The biaxial strain in the (0001) plane at which TiTaC2 (R-3m) reaches a target mean nearest-neighbour distance

We determine the biaxial strain in the (0001) plane at which TiTaC2 (R-3m) has a mean nearest-neighbour distance of 2.2082 Å. The tolerance is 0.0006 Å. Calculations use SevenNet-0 as implemented in SevenNet. Calculations are available only at -0.5, 0, +0.5 and +1 %.

The first run, at 0 %, gives 2.2003 Å. The result to date is too low. The next step follows from the fact that stretching a crystal usually moves its atoms apart. Setting +1 % gives 2.2086 Å. This agrees with the target within the tolerance, and the search ends. Interpolating the runs, we estimate that +0.952 % would give exactly 2.2082 Å.